At which strain along [1-100] under uniaxial stress does the uniaxial stress of SiC (R3m) reach -3.7 GPa, within 0.7 GPa? PBE calculations in VASP 6.6.1 are used to find out. Calculations are available only at -1.5, -0.75, +0.75 and +1.5 %.

A first calculation at +0.75 % returns 3.4 GPa. The value so far is too high. Since more stretching needs more tensile stress, the next run uses -0.75 %, which gives -3.5 GPa. That matches the target of -3.7 GPa within the tolerance, and the search stops here.